### Searching point defects in crystals that contain cadmium for a wanted change in volume per atom

Here is how I searched 10 point defects in crystals that contain cadmium for a change in volume per atom of 1.03 %, within 0.20 %. The runs used PET-MAD-S 1.6 in UPET, one candidate at a time. These are the distances to the site's neighbours from earlier calculations, one per candidate.

```
candidate	crystal structure	defect	mean distance to neighbours (Å)
Cd2TeSe	R3m	P-doped, −2.4% biaxial strain in the (0001) plane, cell of 28 atoms	2.4777
Cd3Hg2SeS4	R3m	12.5% In	2.5098
Cd3HgSe2S2	Pmm2	I-doped, cell of 32 atoms	3.0365
CdHgTeSe	Pmm2	25% Sb	2.7357
Mg2Cd4TeSe5	P3m1	Be-doped, cell of 48 atoms	2.4061
ZnCdO2	R-3m	25% Cl	2.8234
CdTe	C2	Al-doped, −1.5% biaxial strain in the (10-10) plane, cell of 24 atoms	2.6968
Cd2SeS	P-4m2	As-doped, cell of 32 atoms	2.5599
HgCdSe2	P3m1	11.1% In	2.6288
ZnCdSeS	P3m1	I-doped, cell of 36 atoms	2.9156
```

For point defects in crystals that contain cadmium, earlier results show a clear trend. A larger distance to the site's neighbours usually means a larger change in volume per atom. So I picked candidates with that in mind.

The first candidate was Cd3Hg2SeS4 with 12.5% In. Its change in volume per atom came out at 0.02 %. The result was below the target. So I went to a larger distance to the site's neighbours and chose As-doped Cd2SeS (2.5599 Å). That gave 0.91 %. This one fits, so I stopped here.